## Finding the share of As replaced by P that gives GaAlAs2 (P-4m2) the wanted band gap

At which share of As replaced by P does the band gap of GaAlAs2 (P-4m2) reach 1.095 eV, within 0.040 eV? Calculations with PW91 in GPAW are used to find out. Results can be obtained at 0, 25, 50, 75 and 100 %, but not at intermediate settings.

A first calculation at 100 % yields 1.642 eV.
A value too high at the extreme setting leaves settings on one side only. Of these, 75 % comes next. Its result is 1.455 eV.
The last two runs, joined by a straight line, meet the target near 27 %. Of the available settings, 25 % is closest. It gives 1.101 eV.
This is within the tolerance, and the search ends.

All runs are collected in the following table, in chronological order.

| share replaced (%) | band gap (eV) |
|---|---|
| 100 | 1.642 |
| 75 | 1.455 |
| 25 | 1.101 |